The share of Sn replaced by C is sought at which Si3Sn (P-4m2) has a lattice parameter c of 5.1502 Å (tolerance 0.0300 Å). Runs are done with r2SCAN in the unnamed plane-wave code. Only 0, 25, 50, 75 and 100 % are available as settings for the runs.

The initial calculation is made at 50 % and returns 5.2315 Å. Too high. With one point the trend is unknown, so 0 % is tried next, giving 5.7590 Å. The last step went the wrong way. The next run is on the other side, at 75 %, and gives 5.0834 Å. The search stops here without a result inside the tolerance. The target, 5.1502 Å, falls between the values from the neighbouring settings 50 % and 75 %. Setting 75 % gives the closest value, 5.0834 Å. By linear interpolation, the target would be reached at about 64 %.